The question addressed here is which of 12 crystals of space group Pm that contain nitrogen has a minimum direct gap of 2.7 eV, within 0.1 eV. The minimum direct gap is calculated with PBE in SIESTA for one candidate at a time. Before these calculations were carried out, the crystal structures had been relaxed with a different method, PBEsol.

The search can draw on the mean atomic mass, known for every candidate and set out in the table below.

| candidate | mean atomic mass (u) |
|---|---|
| Zr2SiN4 | 38.1 |
| Y3Sc2InN6 | 46.3 |
| Sc2GaBN4 | 28.3 |
| Al4Ga3InN8 | 34.0 |
| Si3GeSn2N8 | 36.2 |
| Ge3Sn3N8 | 49.0 |
| SiGePbN4 | 52.0 |
| HfGe2N4 | 54.3 |
| HfSi4PbN8 | 43.6 |
| Si3Ge3N8 | 29.6 |
| Ga3InN4 | 47.5 |
| HfSi2N4 | 41.5 |

The choice of candidates is guided by earlier results for crystals of space group Pm that contain nitrogen, in which the minimum direct gap is mostly smaller where the mean atomic mass is higher.

The first crystal calculated is Si3Ge3N8, which gives 3.3 eV. The result is too high, so a candidate with a higher mean atomic mass is needed, and Si3GeSn2N8, at 36.2 u, gives 2.2 eV. The last two results, joined by a straight line, point to a mean atomic mass of about 33.2 u. The search therefore continues with Al4Ga3InN8, whose mean atomic mass of 34.0 u is the closest among those left, and obtains 2.4 eV. Across the three runs carried out, no crystal met the requirement. The guiding rule and the values already obtained indicate that the desired mean atomic mass should lie between 29.6 u and 34.0 u, and because none of the untried candidates falls inside these bounds, the search was brought to an end. The nearest value was found for Al4Ga3InN8, namely 2.4 eV.